Task: find the strain along [0001] under uniaxial stress at which the maximum zone-centre phonon frequency without LO shift of SiC (P6_3mc) reaches 879 cm⁻¹, within 2 cm⁻¹. Calculations with r2SCAN in the unnamed code answer this. The available settings are limited to 0, +1, +2 and +3 %. No other values can be run.

At +2 %, the result is 897 cm⁻¹. This is too high, and one run does not show which direction lowers it. A second run at +1 % gives 913 cm⁻¹. The last two runs, joined by a straight line, meet the target at roughly +3.1 %. The next run is at +3 %: 880 cm⁻¹. That meets the target within the tolerance. The search stops here after three runs.